**Finding the biaxial strain in the (0001) plane that gives SiC2 (P-3m1) a target strain normal to the plane**

The aim is to find the biaxial strain in the (0001) plane at which SiC2 (P-3m1) has a strain normal to the plane of 0.120 % (tolerance 0.020 %). Calculations were run with PET-OMAD-S in UPET 0.3.1. The available settings are limited to -1, -0.5, +0.5 and +1 %.

The search begins at +1 %, which yields -0.222 %. The current value is too low, and a crystal that is stretched in a plane usually gets thinner across it. The search therefore continued with -0.5 %, which produced 0.118 %. The result falls within the tolerance, which completes the search.